Matching a desired formation energy within a set of crystals of space group Fm-3m

This section shows how to search a set of 10 crystals of space group Fm-3m for a formation energy of -3.0173 eV/atom, within 0.1000 eV/atom. The formation energy of each candidate is calculated in turn with LAK in VASP 6.6.1. To guide the search we use the mean atomic mass, which is known for each candidate and shown in the following table.

```
candidate  mean atomic mass (u)
Sr2ZrTiO6                    41
RbK2BiCl6                    59
Sr2TiPbO6                    53
Y6Al2O                       67
Ta3Nb                       159
Pt7Sn                       186
Cs2TaNbO6                    64
Ba2ScTaO6                    60
Ba2WMoO6                     65
Sr2TiSnO6                    44
```

Earlier results for crystals of space group Fm-3m show that those with a higher mean atomic mass mostly have a higher formation energy. We use this trend to guide our choice.

To begin with, we calculate Ba2WMoO6 and find a formation energy of -2.7351 eV/atom.

This is too high, so we next choose a crystal with a lower mean atomic mass: Sr2TiPbO6, whose mean atomic mass is 53 u. It gives -2.6848 eV/atom.

The value for Sr2TiPbO6 lies further from the target than before, so the mean atomic mass cannot be the only consideration. We nevertheless continue with the search. We are above the target, so we look for a lower mean atomic mass. The choice falls on Sr2ZrTiO6, with 41 u, which gives -3.5616 eV/atom.

A linear estimate from the last two results suggests a mean atomic mass of roughly 48 u. Among those left, Sr2TiSnO6 is the nearest, at 44 u. Its result is -3.0328 eV/atom.

Its value matches the target of -3.0173 eV/atom within the tolerance, so this crystal is the one we sought.